**Target volume per atom of H3C4S3N (P2_1/c) and the corresponding pressure**

We require the pressure that brings the volume per atom of H3C4S3N (P2_1/c) to 14.185 Å³ (tolerance 0.100 Å³). Runs were made with VASP at the HSE06+D3 level. Calculations can only be run at the following settings: 0, 0.5, 1 and 2 GPa.

We began at 1 GPa, which gives 13.011 Å³. The value so far is too low. Since pressure lowers the volume per atom, the next setting is 0.5 GPa, on the side this indicates. It gives 13.520 Å³.

On a linear estimate the target lies at roughly -0.15 GPa, so the next run was at 0 GPa. It gives 14.190 Å³. This is within tolerance of the target, so the search ends after three runs.